Using PBE+D3(BJ) in VASP, runs at several settings of strain along [001] under uniaxial stress are made until the mean nearest-neighbour distance of NbW2MoS8 (Imm2) lies within 0.0010 Å of 2.3945 Å. Only the following settings are available: -4.5, -3, -1.5 and 0 %.

Run one is made at 0 % and gives 2.4116 Å. So far the result is too high, and stretching a crystal usually moves its atoms apart. This points to −1.5 % as the next setting. It gives 2.4035 Å. A straight line through the last two runs reaches the target at about −3.2 %. The nearest available setting is −3 %, which gives 2.3947 Å. This is within the tolerance, so the search ends here.